For Mg2Sn (Fm-3m), we search for the pressure that gives a volume per atom of 21.5 Å³, within 0.4 Å³, using LDA as implemented in the unnamed plane-wave code. We compute this quantity only at -2, -1, 0, 2.1, 4.5, 9, 15, 22.5 and 30 GPa.

The first run, at -1 GPa, gives 25.2 Å³. So far the value is too high. The known trend that pressure lowers the volume per atom points toward 4.5 GPa, and the run there produces 22.7 Å³.

From a linear estimate, the target lies at about 7.1 GPa. The nearest setting we can use is 9 GPa, and it yields 21.4 Å³. With this value inside the tolerance around the target of 21.5 Å³, the search concludes.